**Searching for a wanted maximum zone-centre phonon frequency without LO shift across crystals of space group I4/mmm**

Among 11 crystals of space group I4/mmm, we look for one whose maximum zone-centre phonon frequency without LO shift comes to 344.9 cm⁻¹, allowing 20.0 cm⁻¹ either way. We calculate the maximum zone-centre phonon frequency without LO shift with PBEsol in SIESTA, one crystal at a time. For each candidate, the mean nearest-neighbour distance is already known from earlier calculations. The table that follows lists them.

```
candidate   mean nearest-neighbour distance (Å)
Nb2Ru                                    2.7459
V2Se5                                    2.3104
BaLi2Ta2O7                               2.0448
Zr2Pb3O7                                 2.1977
CuAg3                                    2.8014
Mg2HgO3                                  2.1326
SrAg2Si2                                 2.6322
NiCuSn                                   2.5095
Hf2Au                                    2.9389
Sr2CdFeO4                                2.1181
TiAu2                                    2.7785
```

Among crystals of space group I4/mmm, a larger mean nearest-neighbour distance mostly goes together with a lower maximum zone-centre phonon frequency without LO shift, as earlier results show. This gives us a useful hint for choosing the next candidate. We start with Nb2Ru, whose maximum zone-centre phonon frequency without LO shift comes out as 250.4 cm⁻¹. Since the value is too low, a crystal with a smaller mean nearest-neighbour distance is chosen next. This is NiCuSn, with 2.5095 Å, and it gives 257.6 cm⁻¹. Too low, so next comes V2Se5 with a smaller mean nearest-neighbour distance of 2.3104 Å, giving 332.2 cm⁻¹. This lies close enough to 344.9 cm⁻¹, so the search ends with this crystal after three runs.